**The surface energy of films that contain aluminium and the search for a target value**

This section asks which of 10 films that contain aluminium reaches a surface energy of 1.10 J/m², to within 0.05 J/m². Candidates are calculated one by one with PET-OMat-S+D3(BJ) in UPET.

Earlier calculations give the mean nearest-neighbour distance of every candidate. These values are collected in the table below.

```
candidate,crystal structure,film,mean nearest-neighbour distance (Å)
Al3In2AsP4(11-20),R3m,8.0 Å,2.39
Al2GaN3(11-20),P3m1,7.8 Å,1.86
Al2In3SbP4(010),Cm,6.2 Å,2.46
AlB2AsP2(010),Imm2,3.4 Å,1.98
AlTlAsP(11-20),P3m1,8.2 Å,2.45
Sc2Al3InN6(10-10),P31m,9.8 Å,1.92
AlIn3P4(11-20),P3m1,4.1 Å,2.44
AlInSe3(11-20),R3c,6.6 Å,2.48
AlBPN(11-20),P3m1,7.9 Å,1.71
Al3InSb2P2(010),Cm,4.2 Å,2.42
```

Earlier results for films that contain aluminium show that those with a larger mean nearest-neighbour distance mostly have a lower surface energy. This guides the choice of candidates. The search starts with AlTlAsP(11-20), which gives 0.56 J/m². A result that is too low calls for a smaller mean nearest-neighbour distance. The candidate Al3In2AsP4(11-20) has 2.39 Å. It yields 0.91 J/m². Since the result is too low, AlB2AsP2(010) is chosen next for its smaller mean nearest-neighbour distance of 1.98 Å. It yields 0.95 J/m². Being below the target, this calls for a candidate with a smaller mean nearest-neighbour distance. Sc2Al3InN6(10-10), at 1.92 Å, gives 1.71 J/m². The four runs did not yield a crystal that meets the target of 1.10 J/m². On the basis of the results and the search rule, such a crystal would have a mean nearest-neighbour distance between 1.92 Å and 1.98 Å. There is no remaining candidate in that range. The closest value obtained was 0.95 J/m², for AlB2AsP2(010).